At what shear strain between [1-100] and [0001] does Sc3Al2N5 (R-3m) have a minimum direct gap of 1.389 eV, within 0.009 eV? LDA runs in CP2K are used to find out. The crystal structures were relaxed beforehand with PBEsol. Runs are possible only at 0, +1.5, +3 and +4.5 %.

The first run, at +4.5 %, gives 1.270 eV.

Already at an end of the range, the first run gave a value that is too low. That leaves settings on one side only. Next is +1.5 %, which gives 1.359 eV.

Drawing a straight line through the last two results puts the target at about +0.5 %. The run at 0 %, the nearest setting, gives 1.406 eV.

With 0 % and +1.5 % adjacent and the target of 1.389 eV between their results, the search can go no further. Each misses the tolerance. The closer one is 0 %, giving 1.406 eV. A line through both results meets the target at about +0.5 %.